Calculations with PBEsol in Quantum ESPRESSO 7.5 determine at which biaxial strain in the (001) plane the maximum zone-centre phonon frequency without LO shift of NaBr (rock salt) comes to 143 cm⁻¹ within 3 cm⁻¹. The available settings are limited to -3.6, -2.4, -1.2 and 0 %.

The first run, at -3.6 %, gives 180 cm⁻¹. Since the first run starts from the edge of the range and gives too high a value, the search can only move one way. The run with -1.2 % follows and gives 150 cm⁻¹. We extend the step to 0 %, since the last change is in the right direction but insufficient. The result is 137 cm⁻¹. No setting meets the tolerance. The target of 143 cm⁻¹ lies between the results for -1.2 % and 0 %, which are neighbouring settings, but neither result falls within the tolerance. The closer of the two is 0 %, with 137 cm⁻¹. A linear interpolation between the two results reaches the target at about -0.6 %.